I want to know at which biaxial strain in the (001) plane the volume per atom of RuO2 (rutile) comes to 10.45 Å³, within 0.02 Å³. To find out, I run GFN1-xTB calculations in tblite 0.8.0. I can only run the calculation at the following settings: -2.25, -1.5, -0.75 and 0 %.

The first run, at 0 %, gives 10.55 Å³.
My result is too high at this point. Since stretching a crystal usually gives it more volume, the next setting should be -1.5 %. It gives 10.35 Å³.
A linear estimate based on the last two runs gives about -0.75 %. Since -0.75 % is the nearest setting available, I run it and find 10.45 Å³.
That is close enough to the target of 10.45 Å³, and I stop after three runs.